Searching sodium-doped crystals for a chosen maximum gap near the Fermi level

Among 12 sodium-doped crystals, we looked for one with a maximum gap near the Fermi level of 3.2 eV, allowing 0.1 eV, and evaluated the candidates one by one with r2SCAN in the unnamed plane-wave code. Earlier calculations provide the distance to the site's neighbours for the candidates, as summarised in the table.

```
candidate	crystal structure	defect	mean distance to neighbours (Å)
CaMgZn4As4	P2/m	Na-doped, cell of 40 atoms	2.976
Sr3V2O8	R-3m	Na-doped, cell of 26 atoms	2.732
SnPb5Te4S2	Pm	Na-doped, cell of 24 atoms	3.147
BaTiO3	R3m	Na-doped, cell of 45 atoms	2.839
CdTe	zinc blende	Na-doped, cell of 32 atoms	2.966
MgSe	wurtzite	Na-doped, cell of 36 atoms	2.799
AgI	zinc blende	Na-doped, cell of 32 atoms	3.028
Mg2InSbN4	Pmn2_1	Na-doped, cell of 64 atoms	2.300
Si3N4	P31c	Na-doped, cell of 56 atoms	2.077
CaSc2O4	Cmcm	Na-doped, cell of 42 atoms	2.453
SrTiO3	I4/mcm	Na-doped, cell of 40 atoms	2.142
GeO2	P4_2/mnm	Na-doped, cell of 48 atoms	2.095
```

Among sodium-doped crystals, a larger distance to the site's neighbours has mostly gone with a smaller maximum gap near the Fermi level in earlier results, and this guides which candidate to try. A first calculation for Na-doped BaTiO3 yields a maximum gap near the Fermi level of 2.7 eV. Too low, so a smaller distance to the site's neighbours was needed next. Na-doped Sr3V2O8, with a distance to the site's neighbours of 2.732 Å, yields 3.7 eV. A straight line through the last two results puts the target at a distance to the site's neighbours of about 2.785 Å. Of the remaining candidates, Na-doped MgSe (2.799 Å) comes nearest, and it gives 3.2 eV. The result falls within the tolerance, so this is the crystal the search was looking for.